We want the pressure at which WMoO6 (P2_1/m) has a mean nearest-neighbour distance of 1.813 Å. A tolerance of 0.001 Å is allowed. The runs use PBEsol in SIESTA. The available settings are 0, 4, 8 and 12 GPa. No other values can be run.

The search begins at 12 GPa, where the value is 1.807 Å. The current result is too low. We know that pressure usually brings the atoms closer together. So we move to 4 GPa. The result there is 1.818 Å. The last two runs define a straight line. It meets the target at roughly 7.6 GPa. At 8 GPa, the nearest setting, we get 1.813 Å. This is within the tolerance. The search ends after three runs.